The biaxial strain in the (10-10) plane at which the volume per atom of ScGaIn2O6 (R3) reaches 12.309 Å³, within 0.040 Å³, is sought. It is determined by calculations with SevenNet-l3i5 in SevenNet. No settings other than -3, -1.5, 0, +1.5 and +3 % are available for runs.

The initial run is carried out at -1.5 % and gives 11.915 Å³. The current value being too low, the next setting is taken on the side indicated by the fact that stretching a crystal usually gives it more volume. At 0 %, 12.106 Å³ is found. A linear estimate from the last two results places the target near +1.6 %. The closest setting available is +1.5 %, which yields 12.304 Å³. The target of 12.309 Å³ is thus reached within the tolerance, and the search ends here.